**Adjusting biaxial strain in the (001) plane to reach a target strain normal to the plane for ZnTe (zinc blende)**

I want the biaxial strain in the (001) plane that brings the strain normal to the plane of ZnTe (zinc blende) to -1.11 %, within 0.10 %, and I find it through PET-OMAD-S calculations in UPET. The workflow only runs at a fixed set of settings, so I can choose among -1, -0.5, +0.5 and +1 % and no other values.

Starting at +0.5 %, I get -0.58 %. At this point the result was too high. It is known that a crystal that is stretched in a plane usually gets thinner across it, so the next run used +1 % and gave -1.17 %.

The value is within the tolerance, which completes the search in two runs. Exactly -1.11 % would lie at about +0.949 %, interpolated between the runs.